We seek the share of V replaced by Cr that brings the density of V (bcc) to 7.03 g/cm³, within 0.07 g/cm³, using PBEsol calculations in VASP. Restriction: the setting is limited to 0, 25, 50 and 75 %.

Run 1 (75 %): 7.48 g/cm³. Since the first run already sat at an end of the range and came out too high, every remaining candidate lies on one side of it. Next: 50 %. Result: 7.18 g/cm³.

The step helped but fell short. Going further, to 25 %, gives 6.85 g/cm³. The target 7.03 g/cm³ falls between the results for 25 % and 50 %, which are adjacent settings. Both miss the tolerance. Closest: 50 %, at 7.18 g/cm³. A straight line between the two results crosses the target near 39 %.

Table of runs, in the order performed:

| share replaced (%) | density (g/cm³) |
|---|---|
| 75 | 7.48 |
| 50 | 7.18 |
| 25 | 6.85 |